Finding a wanted volume per atom among crystals that contain sulfur

Which of 11 crystals that contain sulfur has a volume per atom of 20.9 Å³, within 0.5 Å³? I calculate the volume per atom with SevenNet-l3i5 in SevenNet 0.13.0, one candidate at a time.

The table below gives the mean atomic mass of each candidate, which is known in advance.

```
candidate          mean atomic mass (u)
Cu2SiS3 (Cmc2_1)                   41.9
AlAuS2 (I-42d)                     72.0
ZrPbS (P4/nmm)                    110.2
Zn2Cd3Se2S3 (R3m)                  72.2
Zn2Cd2TeS3 (Pmmm)                  72.4
Hf4SO7 (P1)                        71.5
TaVS5 (I4mm)                       56.0
Sn3PbS4 (Pm-3m)                    86.4
LiNbSO (Imm2)                      37.0
InTlS2 (I4/mcm)                    95.8
LaVSO2 (P4/mmm)                    50.8
```

Earlier results for crystals that contain sulfur show that those with a higher mean atomic mass mostly have a larger volume per atom. I use this to guide my choice. For Hf4SO7, the first crystal I calculate, the result is 12.2 Å³. The value falls short of the target, so I move to ZrPbS, whose mean atomic mass of 110.2 u is higher. The calculation gives 21.3 Å³. This is the crystal I was looking for, so the search ends here.